CaS (rock salt): dependence of the lattice parameter a on pressure

Target: a lattice parameter a of 5.5206 Å (tolerance 0.0050 Å) for CaS (rock salt), adjusted through the pressure. Method: LDA, VASP. Calculations are available only at 0, 1, 2 and 4 GPa.

The search starts at 0 GPa, with a result of 5.5725 Å.

Because pressure usually shortens the lattice parameters and the present value is too high, setting 1 GPa was taken next. It gave 5.5460 Å.

Drawing a straight line through the last two points places the target at about 2.0 GPa. The run at 2 GPa, the nearest available setting, gives 5.5209 Å.

The result agrees with the target of 5.5206 Å within the tolerance, so no further runs were made.